Screening crystals that contain nitrogen for a given value of shear modulus

Which of 11 crystals that contain nitrogen has a shear modulus of 43.8 GPa, within 5.0 GPa? The shear modulus is calculated with SevenNet-l3i5+D3(BJ) in SevenNet, one candidate at a time. The table below collects the formation energy of the candidates, as found in earlier calculations.

\begin{tabular}{lrr}
\hline
candidate & structure & formation energy (eV/atom) \\
\hline
Li2C2SN2O & Pm & -0.7321 \\
Si3Ge2SnN8 & Pm & -0.5461 \\
BNO4 & I-4 & -0.8041 \\
InBPN & R3m & -0.2509 \\
Ge3Sn3N8 & Pm & 0.0352 \\
YSc4N5 & C2/m & -2.0351 \\
GdY2N3 & P-3m1 & -1.8296 \\
LiCdN & P2\_1/c & -0.0177 \\
ZnGeN2 & R3m & -0.1443 \\
YAlN2 & P3m1 & -1.3156 \\
YSc4N5 & R-3m & -2.0375 \\
\hline
\end{tabular}

Since earlier results for crystals that contain nitrogen show that those with a higher formation energy mostly have a lower shear modulus, the formation energy of each candidate offered a guide to where its shear modulus would lie.

The first candidate is ZnGeN2, and its shear modulus comes out as 72.6 GPa. This is above the target, and Ge3Sn3N8 is chosen next for its higher formation energy of 0.0352 eV/atom. It yields 40.8 GPa. With this, the search has found the crystal it was looking for after two runs.